### Selection among sheets that contain tellurium of a crystal with a prescribed work function

One of 8 sheets that contain tellurium with a work function of 4.78 eV, within a tolerance of 0.05 eV, is sought. The candidates are calculated in turn with revPBE, using GPAW.

For each candidate, the mean nearest-neighbour distance has already been calculated. The values are given below.

```
candidate  mean nearest-neighbour distance (Å)
Ga2Te2Se                                 2.764
ReWTe4                                   2.714
TiTe2                                    2.795
PtWTe4                                   2.747
In2Te3                                   2.972
ReTe2                                    2.711
ZrSnTe4                                  2.939
NbTe2                                    2.825
```

The choice is guided by a trend seen in earlier results for sheets that contain tellurium: among them, a larger mean nearest-neighbour distance mostly goes with a larger work function.

The search begins with NbTe2, and its work function is found to be 4.94 eV. A crystal with a smaller mean nearest-neighbour distance is needed because the last value is too high. The choice falls on TiTe2 (mean nearest-neighbour distance 2.795 Å), which gives 4.77 eV. Since this value lies within the tolerance, the crystal is identified as the one that was sought, two runs having been made in all.